### Which of the crystals of space group Amm2 meets a set maximum zone-centre phonon frequency without LO shift

This search looked for a maximum zone-centre phonon frequency without LO shift of 248.4 cm⁻¹, within 40.0 cm⁻¹, among 8 crystals of space group Amm2. The maximum zone-centre phonon frequency without LO shift was computed candidate by candidate with LDA in SIESTA. Values of volume per atom for all candidates were available from earlier calculations and are tabulated below.

<table>
<tr><th>candidate</th><th>volume per atom (Å³)</th></tr>
<tr><td>SnPbSbCl</td><td>28.77</td></tr>
<tr><td>SnPbSbH</td><td>22.36</td></tr>
<tr><td>TiWO5</td><td>12.65</td></tr>
<tr><td>Pb2SeS</td><td>25.79</td></tr>
<tr><td>Ga3InAs4</td><td>23.70</td></tr>
<tr><td>SnPN3</td><td>13.67</td></tr>
<tr><td>GePN3</td><td>11.77</td></tr>
<tr><td>SiPN3</td><td>10.73</td></tr>
</table>

For crystals of space group Amm2, earlier results indicated that the maximum zone-centre phonon frequency without LO shift was mostly lower when the volume per atom was larger. Candidates were picked on that basis. First, SiPN3 was calculated. Its maximum zone-centre phonon frequency without LO shift came out as 1144.0 cm⁻¹. Since the value exceeded the target, Ga3InAs4 was chosen for its larger volume per atom of 23.70 Å³. Its result was 262.4 cm⁻¹. With this result inside the tolerance, the crystal was identified and no further candidates were examined. The search used two runs.